## Setting the uniaxial stress of Rh5B4 (P6_3/mmc) through the strain along [11-20] under uniaxial stress

The uniaxial stress of Rh5B4 (P6_3/mmc) is to be brought to -1.681 GPa, within 0.300 GPa. The required strain along [11-20] under uniaxial stress is found by runs with MACE-MPA-0, done in MACE 0.3.16. Calculations can be carried out at -2, -1, +1 and +2 %, and at no other settings.

A first run at +1 % gives 1.520 GPa. The present value is too high. The side to search is set by a known relation: more stretching needs more tensile stress. Accordingly -1 % is used. It yields -1.555 GPa. The result is close enough to -1.681 GPa, and the search is complete.